We want the pressure at which LaLuO3 (P3m1) has a lattice parameter c of 5.8903 Å, within 0.0200 Å. To find it, runs are made with PBE in VASP. The choice of settings is limited to 0, 4, 8 and 16 GPa, and no further values can be calculated.

The search starts at 8 GPa. The result there is 5.7885 Å.

The current value is too low. It is known that pressure usually shortens the lattice parameters, so the appropriate next step is 0 GPa, for which the value is 5.9961 Å.

A linear estimate from the last two runs puts the target at roughly 4.1 GPa. We therefore run at 4 GPa, the closest available setting, and obtain 5.8839 Å.

Since this is close enough to 5.8903 Å, the search ends at this point.

All of the runs set out above are collected in the following table, in the order in which they were made.

| pressure (GPa) | c (Å) |
|---|---|
| 8 | 5.7885 |
| 0 | 5.9961 |
| 4 | 5.8839 |